Target: an electron affinity of 2.0 eV, within 0.1 eV. Candidates: 9 films that contain silicon. Method: HSE06 in the unnamed plane-wave code, one candidate per run. The geometries used here were relaxed with PBEsol in an earlier step.

From earlier calculations, the candidates have the following band gaps:

```
candidate	crystal structure	film	band gap (eV)
Mg2SiSnN4(100)	I-4	11.8 Å	0.580
Ti2Ni2SiGe(110)	–	8 Å, Si at the surface	0.431
TiSiN2O(010)	Cc	5.8 Å	3.145
Sc2TiSiO7(010)	Cm	13.0 Å	5.644
Si2Ge(11-20)	P3m1	5.8 Å, H-capped	2.155
HfSiC2(11-20)	–	10 Å, Hf at the surface	1.485
SiO2(100)	P4_12_12	7.5 Å	7.579
Hg5Si2Ge3S5(11-20)	–	9 Å, Si at the surface	0.872
CdCu2SiTe4(100)	I-42m	12.2 Å	1.025
```

The choice draws on earlier results for films that contain silicon: there, a larger band gap usually comes with a smaller electron affinity. First calculated is Sc2TiSiO7(010): 1.7 eV. A smaller band gap should raise the result, so Si2Ge(11-20) (2.155 eV) follows and gives 3.0 eV. A larger band gap should lower the result, so TiSiN2O(010) (3.145 eV) follows and gives 2.8 eV. After three runs, the search stops without a result. The results and the search rule place the wanted band gap between 3.145 eV and 5.644 eV. None of the untried candidates lies in this interval. The nearest value came from Sc2TiSiO7(010): 1.7 eV.